At which biaxial strain in its plane does NiRuCl6 (single layer) have a mean nearest-neighbour distance of 2.269 Å? A deviation of up to 0.001 Å is accepted. The search uses PBEsol calculations run in GPAW. The set of accessible settings is limited to -1, -0.5, 0, +0.5 and +1 %.

At 0 %, the first run gives 2.277 Å. Status: the value is too high. Known relation: stretching a crystal usually moves its atoms apart. Next setting: -0.5 %. Result: 2.273 Å. A linear estimate from the last two runs gives about -1.00 %. The closest setting available is -1 %. The run there gives 2.269 Å. This matches the target of 2.269 Å closely enough. The search ends.